The question here is at which pressure the volume per atom of NaEuZn2 (P4/mmm) reaches 24.2 Å³, to within 0.1 Å³. We answer it with PET-OMat-S calculations in UPET 0.3.1. The set of possible runs is fixed: 0, 1, 1.5 and 2 GPa.

We start at 0 GPa, which gives 25.4 Å³.

The value so far is too high. Since pressure lowers the volume per atom, the next run moves to 1 GPa, which gives 24.2 Å³. That is close enough to the target of 24.2 Å³, and the search stops after two runs.